**Which of the crystals of space group P3m1 has the wanted effective electron mass**

Among 11 crystals of space group P3m1, we looked for one with an effective electron mass of 0.486 mₑ, within 0.010 mₑ. The effective electron mass was calculated with PBE in VASP 6.6.1, candidate by candidate. We started from earlier results. The table gives the band gap for each candidate.

| candidate | band gap (eV) |
|---|---|
| ZnBeCdS3 | 1.752 |
| Ba2SO | 2.308 |
| YAlO3 | 2.602 |
| YAlIn2N4 | 0.743 |
| YScInN3 | 1.192 |
| BaAlSiH | 0.720 |
| MgZn3Te2S2 | 0.497 |
| Sc2Ga3InN6 | 0.659 |
| K2Pb2SbP | 0.302 |
| Mg4GeSnO8 | 2.558 |
| LaLu2AlO6 | 2.935 |

For crystals of space group P3m1, earlier data linked band gap and effective electron mass. A larger band gap mostly came with a larger effective electron mass. That guided which candidate we tried.

The search began with MgZn3Te2S2, which gave 0.130 mₑ. The result was below the target. We chose LaLu2AlO6, whose band gap was larger at 2.935 eV. It gave 0.486 mₑ. That was within the tolerance, so this crystal was the one sought. No more crystals were tried.